# Selecting one of the crystals of space group R3 by its minimum direct gap

This memo covers a search through 13 crystals of space group R3 for a minimum direct gap of 2.447 eV, with a tolerance of 0.100 eV. I run LDA calculations in GPAW on one candidate at a time.

The candidates and their formation energies, taken from earlier calculations, are listed below.

| candidate | formation energy (eV/atom) |
|---|---|
| Zn4CdSnO6 | −1.5256 |
| Fe3RuC4 | 0.4504 |
| Mg2HfTiO6 | −3.3959 |
| Mg2ZrGeO6 | −2.9558 |
| La2SnPbO6 | −2.6647 |
| ZrPbBi2O6 | −2.0647 |
| ScAlGa2S6 | −1.1258 |
| ZnCdSn2O6 | −1.7879 |
| ScIn3O6 | −2.3757 |
| Al3GaO6 | −3.0914 |
| LaScAlBiO6 | −3.1633 |
| MgHf2ZnO6 | −3.1909 |
| MgTiBi2O6 | −2.3984 |

Earlier results for crystals of space group R3 show that those with a higher formation energy mostly have a smaller minimum direct gap. This relation guides the choice among the candidates.

First run: ZnCdSn2O6, giving 1.406 eV.

That is too low, so the next candidate should have a lower formation energy. I chose La2SnPbO6, whose formation energy is −2.6647 eV/atom. It gives 2.719 eV.

A straight line through the last two results puts the target at a formation energy of about −2.4831 eV/atom. Of the remaining candidates, MgTiBi2O6 comes nearest (−2.3984 eV/atom), and it gives 2.604 eV.

Linear estimate from the last two results: a formation energy of about −2.0348 eV/atom. Nearest remaining candidate: ZrPbBi2O6, with −2.0647 eV/atom. Result: 2.245 eV.

A linear estimate from the last two results points to a formation energy near −2.2525 eV/atom. The closest remaining crystal is ScIn3O6, at −2.3757 eV/atom, which gives 2.379 eV.

That matches the target of 2.447 eV, and the search ends after five runs.